The aim is a band gap of 0.83 eV for Al4SbAs2P (Pmm2), within 0.01 eV, by changing the strain along [100] under uniaxial stress. Each setting was calculated with PBE, using Quantum ESPRESSO. Keep in mind that we can only run the calculations at 0, +0.8, +1.6 and +2.4 %, so the answer has to be one of those settings.

Starting at 0 %, the value is 0.78 eV. Starting at an extreme setting has a useful consequence here: the value was too low, so every remaining candidate lies on the same side. The next run used +1.6 % and returned 0.86 eV. From the last two runs, a linear estimate gives about +1.00 %. Taking the nearest available setting, +0.8 %, the result is 0.83 eV. Since this is within the tolerance, the search is finished, with three runs in total.

Below are all the runs described above, listed in the order I made them.

```
strain (%),band gap (eV)
0,0.78
1.6,0.86
0.8,0.83
```